Goal: a volume per atom of 17.761 Å³ for LiMg2Ag (Heusler), within 0.010 Å³, by adjusting the strain along [111] under uniaxial stress. All runs use PBEsol in SIESTA. Only the following settings can be used for a run: -0.75, 0, +0.75 and +1.5 %.

Starting at 0 %, I get 17.858 Å³.

The value so far is too high. Since stretching a crystal usually gives it more volume, I moved to -0.75 %, which gave 17.757 Å³.

With that, the target is met and no further runs are needed.